We look for a bulk modulus of 79 GPa, within 5 GPa, among 12 crystals that contain gallium, calculating one candidate at a time with MACE-MPA-0 in MACE. Earlier calculations give the mean nearest-neighbour distance of each candidate:

\begin{tabular}{lrr}
\hline
candidate & structure & mean nearest-neighbour distance (Å) \\
\hline
Al4Ga2As5P & P3m1 & 2.4581 \\
Al3Ga2InP6 & P31m & 2.3989 \\
Sc2GaCo & P4/mmm & 2.7699 \\
La2AlGaO6 & C2/m & 2.0293 \\
MgAlGa3CdO8 & R3m & 1.9857 \\
AlGa3SbN3 & P3m1 & 2.0589 \\
Sc4GaInN6 & Pm & 2.1988 \\
Li4ZnGaAg2 & R3m & 2.7054 \\
YSc2GaN4 & I4/mmm & 2.1902 \\
Ga3AsP2 & P3m1 & 2.3975 \\
Al3Ga4As7 & Cm & 2.4773 \\
Ga7SbAs8 & Pm & 2.4995 \\
\hline
\end{tabular}

In earlier results for crystals that contain gallium, the bulk modulus mostly falls as the mean nearest-neighbour distance rises, so a larger mean nearest-neighbour distance points to a lower bulk modulus. This guides our choice. The first candidate is Sc4GaInN6, with a bulk modulus of 185 GPa. This lies above the target. A crystal with a larger mean nearest-neighbour distance comes next, namely Li4ZnGaAg2 (2.7054 Å), and the result is 43 GPa. Fitting a straight line to the last two points suggests a mean nearest-neighbour distance of about 2.5770 Å. The candidate closest to that is Ga7SbAs8 (2.4995 Å): 51 GPa. This lies below the target. A crystal with a smaller mean nearest-neighbour distance comes next, namely Ga3AsP2 (2.3975 Å), and the result is 78 GPa. That is close enough to the target of 79 GPa, so this crystal is the answer.